The band gap of GeSiC2 (P-6m2) depends on the share of Ge replaced by Sn. We look for the share of Ge replaced by Sn that gives 1.78 eV, within 0.07 eV. For this we run HSE06 calculations in VASP. The structures used here come from an earlier relaxation with rVV10. The runs are limited to 0, 33.3, 66.7 and 100 %.

A first run at 33.3 % gives 1.93 eV. We are above the target. With one run, the trend is unknown. The next run is at 0 % and gives 2.31 eV. The direction was wrong. We switch to the other side with 100 %. This gives 1.22 eV. The results at 33.3 % and 100 % lie on either side of the target. A run at 66.7 %, between them, gives 1.56 eV. Here the target of 1.78 eV lies between two neighbouring settings, 33.3 % and 66.7 %. Neither of their results is within the tolerance. Of the two, 33.3 % comes closest, at 1.93 eV. Interpolating linearly, the target would be met at about 47 %.